## Picking a crystal from crystals of the CdI2 type to match a set density of states near the Fermi level

Here I look among 14 crystals of the CdI2 type for one with a density of states near the Fermi level of 0.367 states/eV per atom within 0.020 states/eV per atom, calculating each candidate in turn with r2SCAN in VASP 6.6.1. I start from the volumes per atom found in earlier calculations, listed here for each candidate.

| candidate | volume per atom (Å³) |
|---|---|
| Sc2C | 18.11 |
| W2C | 12.54 |
| Cr2C | 9.71 |
| Ga2Cu | 14.90 |
| CoNi2 | 10.57 |
| ZnAl2 | 15.50 |
| NbRe2 | 15.86 |
| Sn2O | 19.46 |
| Co2Ag | 13.08 |
| Mo2C | 12.53 |
| BaGe2 | 27.90 |
| Al2Ga | 16.24 |
| V2N | 10.46 |
| In2Cu | 20.55 |

Earlier results for crystals of the CdI2 type show that those with a larger volume per atom mostly have a lower density of states near the Fermi level. I use this to choose the next candidate. First I calculate Sc2C: 0.757 states/eV per atom. Too high. I move to a larger volume per atom and choose BaGe2 (27.90 Å³), which gives 0.099 states/eV per atom. The result is below the target. Next I try In2Cu, whose volume per atom is smaller (20.55 Å³), and obtain 0.337 states/eV per atom. I draw a straight line through the last two results. It meets the target at a volume per atom near 19.62 Å³, so I take Sn2O, with 19.46 Å³, and get 0.359 states/eV per atom. This is the crystal I was looking for, found after four runs.